### Searching crystals of the CsCl type for a wanted elastic constant C44

Here we ask which of 8 crystals of the CsCl type comes within 2 GPa of an elastic constant C44 of 64 GPa. Calculations with PBE in VASP are run for one candidate after another.

Earlier calculations give us a starting point: the volume per atom of each candidate, shown in the table below.

\begin{tabular}{lr}
\hline
candidate & volume per atom (Å³) \\
\hline
RbCl & 32.0 \\
HfCu & 17.0 \\
BePd & 11.3 \\
LiPb & 22.6 \\
YAu & 23.4 \\
GaIr & 14.3 \\
YCu & 21.1 \\
YAg & 24.2 \\
\hline
\end{tabular}

For crystals of the CsCl type, earlier results point to an opposite trend: a larger volume per atom mostly means a lower elastic constant C44. That trend guides our choice.

First up is YCu. Its elastic constant C44 is 36 GPa. That is too low, so next we take a crystal with a smaller volume per atom: BePd, whose volume per atom is 11.3 Å³. It gives 79 GPa. Drawing a straight line through the last two results, we expect the target near a volume per atom of 14.7 Å³. The closest remaining candidate is GaIr, at 14.3 Å³, which gives 61 GPa. Here the search stops. If we follow the rule that guided it and take the results so far into account, the wanted crystal should have a volume per atom no lower than 11.3 Å³ and no higher than 14.3 Å³. No untried candidate lies in that interval. Our closest result was for GaIr, which gave 61 GPa.